At which share of Te replaced by Se does the transverse speed of sound of ZnCd3Te3S (Amm2) reach 2.097 km/s, within 0.030 km/s? Calculations with Stillinger-Weber in LAMMPS 22 Jul 2025 answer this. Calculations are available only at the following settings: 0, 33.3, 66.7 and 100 %.

A first run at 100 % yields 2.478 km/s. Since the first run already sat at one end of the range of settings and its value was too high, the remaining candidates all lie on one side of it. Of these, 66.7 % comes next, and it gives 2.299 km/s. A linear estimate from the last two runs puts the target at about 29 %. The nearest setting we can use is 33.3 %, and it gives 2.080 km/s. This is within the tolerance of the target, so the search ends here.